# Finding the strain along a shortest lattice vector under uniaxial stress that gives B2PN (single layer) a wanted minimum direct gap

At which strain along a shortest lattice vector under uniaxial stress does the minimum direct gap of B2PN (single layer) reach 1.868 eV, within 0.030 eV? We answer this with PBEsol calculations in Quantum ESPRESSO 7.5. Keep in mind that runs can be done at -1.6, -0.8, 0, +0.8 and +1.6 % and nowhere in between.

We start at 0 % and get 1.728 eV.

The value is too low. With only one run we cannot yet tell which direction raises it, so a second run follows at +0.8 %: 1.882 eV.

This is within the tolerance, so the search stops here.